## Which of the crystals that contain aluminium has the wanted shear modulus

Goal: a shear modulus of 101 GPa, to within 3 GPa. The candidates are 13 crystals that contain aluminium. PBE calculations in the unnamed code are run for one at a time.

Each candidate has a known formation energy. These values come from earlier calculations and are listed below.

```
candidate             structure  formation energy (eV/atom)
CrAl3Cd2S8                 R-3m                       -0.91
TaNbAl2Pb4O12            I4/mmm                       -2.14
Zn2CrAl3S8                 R-3m                       -0.97
ScAlIn2N4                  P2/c                       -0.50
AlIn2As2P                  Imm2                       -0.32
Al5GaAs3P3                 P31m                       -0.52
AlGaIn4N6                    Cm                       -0.18
Ba4TaNbAl2O12            I4/mmm                       -2.91
AlRuO3         cubic perovskite                       -1.04
GaAlSb2                  Pmn2_1                       -0.16
Al2CoCu                  P4/mmm                       -0.41
YSc2Al2InN6                  P1                       -1.21
VCr2AlO6                     R3                       -2.24
```

Earlier results for crystals that contain aluminium show a trend. Those with a higher formation energy mostly have a lower shear modulus. This guides the choice.

The search begins with Al5GaAs3P3. It gives 42 GPa. That is too low. So a crystal with a lower formation energy comes next: VCr2AlO6, whose formation energy is -2.24 eV/atom. It gives 110 GPa. Next comes a linear estimate: a formation energy of about -2.01 eV/atom. That points to TaNbAl2Pb4O12, whose formation energy is -2.14 eV/atom. It gives 99 GPa. The result matches 101 GPa within the tolerance. The search among the crystals stops here.